The question here is which of 8 crystals of space group P3m1 has a volume per atom of 21.6 Å³, within 0.5 Å³. We calculate the volume per atom for one candidate at a time with PBE in GPAW.

For each candidate the mean atomic mass is already available:

| candidate | mean atomic mass (u) |
|---|---|
| Pd2Pt2Te2SeS | 121.2 |
| Ag3Au7Sn2Bi3 | 171.1 |
| MoSi2C3 | 31.4 |
| RuWC2 | 77.2 |
| MgZnSe2 | 61.9 |
| CdHg2Te2S | 133.5 |
| InAu3Pd | 162.4 |
| Y2Al3BN6 | 29.5 |

In earlier results for crystals of space group P3m1, the crystals with a larger volume per atom were mostly the ones with a higher mean atomic mass, so we use the mean atomic mass to guide the search.

First up is MoSi2C3, with a volume per atom of 11.3 Å³. Since that falls short, we go for a higher mean atomic mass. Pd2Pt2Te2SeS, with a mean atomic mass of 121.2 u, gives 20.2 Å³. A linear estimate based on the last two results lands at a mean atomic mass of about 135.3 u. The nearest remaining candidate, CdHg2Te2S (133.5 u), gives 33.0 Å³. We stopped here without a match. Going by the results so far and the rule we searched with, the crystal we want should have a mean atomic mass between 121.2 u and 133.5 u, but none of the untried candidates falls in that range. The closest we got was Pd2Pt2Te2SeS, at 20.2 Å³.